### Selecting from crystals that contain ruthenium a crystal of given density of states near the Fermi level

There are 12 crystals that contain ruthenium to choose from, and the aim is a density of states near the Fermi level of 0.847 states/eV per atom, within 0.030 states/eV per atom. Each candidate's density of states near the Fermi level is computed separately at the r2SCAN level in the unnamed code. Structural relaxation had been carried out in advance with PBEsol.

Each candidate's mean atomic mass is known from the outset and appears in the table that follows.

```
candidate	structure	mean atomic mass (u)
CaRuO3	cubic perovskite	37.83
NiPd2RuGe2	P-4m2	86.31
Sr2TiRuO6	I4/m	42.02
Cr3RuAs4	P2/m	69.59
Sr2ZrRuO6	I4/m	46.35
Al4NiIr2Ru	R-3m	81.52
Ni6PtRu	Pmm2	81.04
IrRu	P-3m1	146.64
SrRu2PbO6	I-42m	59.30
CuAgRu	P3m1	90.83
TiTa2Ru3	P-3m1	118.83
CuRu3	Cu3Au type	91.69
```

In earlier results for crystals that contain ruthenium, the mean atomic masses and densities of states near the Fermi level have mostly risen together, a higher mean atomic mass usually meaning a higher density of states near the Fermi level. The selection follows this pattern.

Starting with NiPd2RuGe2, one obtains a density of states near the Fermi level of 0.712 states/eV per atom. Being too low, the result points towards a higher mean atomic mass. The choice falls on CuAgRu (90.83 u), which gives 0.856 states/eV per atom. The result agrees with the target of 0.847 states/eV per atom to within the tolerance, so this crystal is the one required.